### The strain normal to the plane of In2AsP (R3m) as the biaxial strain in the (11-20) plane is varied

The task is to find the biaxial strain in the (11-20) plane at which In2AsP (R3m) has a strain normal to the plane of 2.536 %, to within 0.200 %, using calculations with GFN1-xTB in tblite. Keep in mind that runs are available only at -2.4, -1.2, +1.2 and +2.4 %, so the answer has to be one of these values.

At +2.4 %, where we start, the calculation gives −2.172 %. Our current result is too low, and we know that a crystal that is stretched in a plane usually gets thinner across it. This tells us which side of the range to search, and the next run, with −1.2 %, gives 1.260 %. Fitting a straight line through the last two runs, we expect the target at about −2.5 %, so the next run is at −2.4 %, the nearest possible setting. It gives 2.560 %. The result is within the accepted tolerance, so we can stop.